This search looks for the pressure that brings the lattice parameter a of InTlPN (R3m) to 3.7517 Å within 0.0050 Å. All runs use PBEsol in VASP. The available settings were limited to 0, 1.5, 3 and 6 GPa.

The first run, at 1.5 GPa, gives 3.8175 Å. It is known that pressure usually shortens the lattice parameters. With the current value too high, this points to 6 GPa, and the result there is 3.7505 Å. This is within the tolerance, and the search ends after two runs. Interpolation between the runs puts the setting for exactly 3.7517 Å at about 5.92 GPa.